The thickness of a film with (110) faces required for a target band gap in InAs (zinc blende)

A series of PBE calculations with Quantum ESPRESSO was used to identify the thickness of a film with (110) faces at which the band gap of InAs (zinc blende) comes to 0.7 eV, within 0.1 eV. Calculations are available only at the following settings: 4.4, 8.7, 13.1 and 17.5 Å.

We began at 13.1 Å, which yields 0.5 eV. As the result lies below the target and a single run does not indicate which way to proceed, we tried 17.5 Å, which gives 0.3 eV. Since the last step increased the deviation, we turned to the other side, at 8.7 Å, which gives 0.8 eV. This agrees with the target of 0.7 eV within the tolerance, and the search ends after three runs.

For reference, all calculations are collected below in the sequence in which they were carried out.

| thickness (Å) | band gap (eV) |
|---|---|
| 13.1 | 0.5 |
| 17.5 | 0.3 |
| 8.7 | 0.8 |